This section searches 10 crystals that contain tantalum for one with a mean nearest-neighbour distance of 2.715 Å. A deviation of 0.030 Å is allowed. Each candidate is calculated separately with PBE in CP2K.

The table below shows the known mean atomic mass of each candidate.

```
candidate          mean atomic mass (u)
HfTaO4 (Cmmm)                        71
TaIrO4 (Cmmm)                        73
TiTaN2 (P-6m2)                       64
TaInBiSbO8 (Cm)                      63
ZrTaN2 (P-6)                         75
TaRh6W (P4/mmm)                     123
Zr4HfTa2N7 (C2/m)                    72
Ta3Si (Pm-3n)                       143
Zr2HfTaSi4 (Pmmm)                    82
TaNbSb2 (Cm)                        129
```

Earlier results for crystals that contain tantalum show a trend. Those with a higher mean atomic mass mostly have a larger mean nearest-neighbour distance. We use this to guide the choice.

The first candidate is Zr4HfTa2N7. Its mean nearest-neighbour distance comes out as 2.233 Å. The value lies below the target. A crystal with a higher mean atomic mass is therefore next. This is TaRh6W, at 123 u. The result is 2.726 Å. The result lies within the tolerance. This crystal is the answer, found after two runs.